Using GPAW with PBE, we go through 12 crystals of space group Pmm2 that contain oxygen, one at a time, to find a band gap of 0.8 eV within 0.1 eV.

Earlier calculations give the formation energy of each candidate, listed below.

```
candidate	formation energy (eV/atom)
BaCaHf2O6	-3.26
BaCaTi2O6	-3.07
WSnO5	-1.72
Sr2HfPbO6	-2.44
W3MoO12	-2.09
HfWO5	-2.55
BaSrTi2O6	-3.09
RbTiSeO	-1.53
Ta3VO10	-2.56
ZrSn2Pb3O9	-1.73
BaTi2PbO6	-2.68
BaMgTi2O6	-2.90
```

For crystals of space group Pmm2 that contain oxygen, earlier results suggest a simple guide: a higher formation energy usually comes with a smaller band gap.

We start with ZrSn2Pb3O9, whose band gap comes out as 1.5 eV. That is too high, so the next candidate should have a higher formation energy: RbTiSeO, with -1.53 eV/atom. It gives 0.0 eV. Drawing a straight line through the two latest results suggests a formation energy of about -1.64 eV/atom. The closest remaining candidate is WSnO5 (-1.72 eV/atom), which gives 0.8 eV. With this result within the tolerance, we have found our crystal after three runs in total.